### Adjusting the mean nearest-neighbour distance of Al2AsP (P3m1) by varying the strain along [0001] under uniaxial stress

To determine the strain along [0001] under uniaxial stress at which Al2AsP (P3m1) attains a mean nearest-neighbour distance of 2.3992 Å, within 0.0010 Å, a series of LDA calculations was carried out in the unnamed plane-wave code. Calculations are available only at 0, +1, +2 and +3 %, so the search is confined to these settings.

The first calculation, at 0 %, gives 2.3806 Å. Because stretching a crystal usually moves its atoms apart, a result that is too low points to the side of the range where +1 % lies, and the run at that setting gave 2.3877 Å. From the last two runs, a linear estimate puts the target at roughly +2.6 %. The closest setting that can be used is +3 %, where the value is 2.3997 Å. This lies within the tolerance, and the search ended there.